### Selecting from crystals of space group Imma by formation energy

We search 11 crystals of space group Imma for a formation energy of -0.4161 eV/atom, within 0.1000 eV/atom, with one PBEsol calculation in Quantum ESPRESSO per candidate.

Previously calculated mean nearest-neighbour distances of the candidates are given in the table below.

```
candidate  mean nearest-neighbour distance (Å)
Ca3SiO                                   2.485
ZrVRe                                    2.741
SrNbO3                                   2.134
YScO3                                    2.100
CaMgS2                                   2.673
BaHfGe2O7                                1.981
HfVRe                                    2.725
MgAlGaO4                                 1.941
ScAlN2                                   2.109
ZnAlGaO4                                 1.937
TiVRe                                    2.652
```

Earlier results for crystals of space group Imma show that those with a larger mean nearest-neighbour distance mostly have a higher formation energy, which guides the choice.

First, ZnAlGaO4 is calculated, giving -2.2760 eV/atom. A larger mean nearest-neighbour distance should raise the result, so Ca3SiO (2.485 Å) is calculated next, giving -1.5514 eV/atom. Too low. The next candidate has a larger mean nearest-neighbour distance: ZrVRe, at 2.741 Å, gives -0.3638 eV/atom. This crystal matches the target of -0.4161 eV/atom within tolerance and is the one sought, found after three runs.